# Dependence of the density of states near the Fermi level of CuPdSi4 (R-3m) on the share of Si replaced by Ge

For CuPdSi4 (R-3m), the share of Si replaced by Ge is varied until the calculated density of states near the Fermi level equals 0.312 states/eV per atom within 0.004 states/eV per atom. All runs use PBE in CP2K. Calculations are available only at the settings 0, 25, 50, 75 and 100 %.

A first calculation at 75 % gives a value of 0.369 states/eV per atom. A second point is needed, as the value is too high but one run cannot show which way to go. At 25 %, the result is 0.321 states/eV per atom. The last run came closer but fell short, so the setting is moved further, to 0 %. This gives 0.311 states/eV per atom. Since this value is within the tolerance of the target value, no further runs are needed. Between the runs, an interpolated estimate gives about 2.5 % as the setting for exactly 0.312 states/eV per atom.